Search over biaxial strain in the (001) plane for a chosen volume per atom of GaN (rock salt)

For GaN (rock salt), the biaxial strain in the (001) plane that gives a volume per atom of 9.513 Å³, within 0.010 Å³, is sought with SevenNet-0+D3(BJ) calculations in SevenNet. The search is limited to runs at -4.5, -3, -1.5 and 0 %.

Run one: 0 %, with 9.588 Å³. The current value is too high. As stretching a crystal usually gives it more volume, the search steps to −1.5 % and obtains 9.511 Å³. This is within tolerance. Result: 9.511 Å³ at −1.5 %, after two runs. Interpolation between the runs gives about −1.46 % for exactly 9.513 Å³.